The task is to find which of 8 films that contain zirconium has an electron affinity of 3.1 eV, within 0.1 eV. The electron affinity is calculated with LDA in CP2K 2026.2, one candidate at a time. We begin from the band gap of the candidates, available from earlier calculations and listed below.

| candidate | crystal structure | film | band gap (eV) |
|---|---|---|---|
| ZrO2(100) | P4_2/nmc | 10.8 Å | 3.358 |
| ZrSO(001) | P2_13 | 11.3 Å | 1.815 |
| Zr3Si3Se4O8(001) | – | 8 Å, Se at the surface | 0.333 |
| Zr3Si3S4O8(001) | – | 8 Å, S at the surface | 1.255 |
| ZrNiSn(110) | half-Heusler | 4.3 Å | 0.263 |
| Cs2ZrF6(10-10) | P-3m1 | 5.4 Å | 6.553 |
| ZrTiO4(010) | Pc | 14.8 Å | 2.637 |
| ZrSiO4(001) | – | 8 Å, O at the surface | 4.008 |

The choice is guided by what earlier results show for films that contain zirconium: a larger band gap usually comes with a smaller electron affinity.

We begin with ZrNiSn(110) and obtain 4.1 eV.

To bring the value down, we move to a larger band gap and take ZrSO(001), at 1.815 eV. The calculation gives 3.1 eV.

With this, the crystal that matches the target of 3.1 eV has been found.